The aim is to identify, among 10 crystals that contain magnesium, a crystal whose minimum direct gap is 1.94 eV within 0.10 eV. Calculations with PBEsol in VASP 6.6.1 are performed on one candidate at a time.

The table below lists the mean nearest-neighbour distance of every candidate, taken from earlier calculations.

```
candidate    structure  mean nearest-neighbour distance (Å)
Mg4H7F            Amm2                                1.932
Mg7HgTe2Se6       Amm2                                2.602
Mg3Zn2S5          C2/m                                2.536
MgZn4CdS6           C2                                2.346
Sr2MgMoO6         I4/m                                2.062
Mg2CrSO8          Amm2                                1.638
CsMgBi          P4/nmm                                3.278
Ca2MgO3          P-3m1                                2.279
Mg2Zn3CdO6          R3                                1.985
MgSiN2            P3m1                                1.785
```

Prior results for crystals that contain magnesium suggest that the minimum direct gap is mostly smaller where the mean nearest-neighbour distance is larger, and the search makes use of this relation. The first calculation concerns Mg3Zn2S5 and yields a minimum direct gap of 1.31 eV. As the result is too low, Ca2MgO3 is chosen next, its mean nearest-neighbour distance of 2.279 Å being smaller. It produces 4.33 eV. Because this value is above the target, the next calculation concerns MgZn4CdS6, whose mean nearest-neighbour distance is larger, at 2.346 Å. It returns 1.99 eV. Accordingly, this is the crystal sought, and no further candidates need to be examined.